The biaxial strain in the (100) plane at which the mean nearest-neighbour distance of BaSrRu2O6 (P4/mmm) equals 2.150 Å within 0.001 Å is sought. Calculations are carried out with MACE-MPA-0 in MACE 0.3.16. Runs are restricted to the settings -1.5, -1, -0.5 and 0 %.

The search is started at -0.5 %, where 2.159 Å is found. The next setting is -1.5 %, since the value so far is too high and stretching a crystal usually moves its atoms apart. The run with -1.5 % returns 2.149 Å. With this result inside the tolerance, the search is complete after two runs. Interpolating between the calculated points, the setting for exactly 2.150 Å is estimated to be about -1.400 %.